PET-MAD-S 1.6+D3(BJ) calculations in UPET are used to find at which biaxial strain in the (0001) plane the in-plane stress of ZnHgSeS (R3m) equals 1.171 GPa, within 0.300 GPa. The accessible settings are limited to -3, -1.5, +1.5 and +3 %, and no intermediate values can be run.

A first run at +3 % yields 2.476 GPa.
At this stage the value is too high. Given that more stretching needs more tensile stress, -1.5 % is the setting to try next, and it gives -1.485 GPa.
Next, a linear estimate through the last two runs gives about +1.5 %, so the run is made at +1.5 %, the nearest available. It gives 1.234 GPa.
This meets the target of 1.171 GPa within the tolerance, and no further runs are needed after three runs.